Here we look for the biaxial strain in the (0001) plane at which the strain normal to the plane of Na2SO (P31m) equals -0.816 %, within 0.090 %, based on PBE calculations in VASP. Runs are available only at the following settings: -2, -1, +1 and +2 %.

Starting at -1 %, the calculation gives 0.491 %. At this point the value is too high. We know that a crystal that is stretched in a plane usually gets thinner across it. Following that, the next choice is +2 %, and the result is -0.852 %. That is within the tolerance of the target, so the search ends after two runs in total. To hit -0.816 % exactly, interpolation between the runs gives a setting of about +1.92 %.